# Minimum direct gap of InSe (C2/m) against number of layers, aiming for a target value

This search looks for the number of layers giving InSe (C2/m) a minimum direct gap of 2.651 eV, with a tolerance of 0.040 eV. Each run is an HSE06@PBE calculation in GPAW 26.7.0. Before these calculations, all structures were relaxed with PBE+D3(BJ). The set-up allows 1, 2, 3 and 4 layers only, so any answer has to come from one of these.

A first calculation at 3 layers comes out at 2.009 eV. The value is below the target. With only one point the direction is unknown, so we try 4 layers, which gives 1.856 eV.

The change was in the wrong direction, so 1 layer, on the opposite side, is tried next. It gives 2.662 eV. This meets the target of 2.651 eV to within the tolerance, and the search ends.

Summary of the runs, in chronological order:

```
layers  minimum direct gap (eV)
3                         2.009
4                         1.856
1                         2.662
```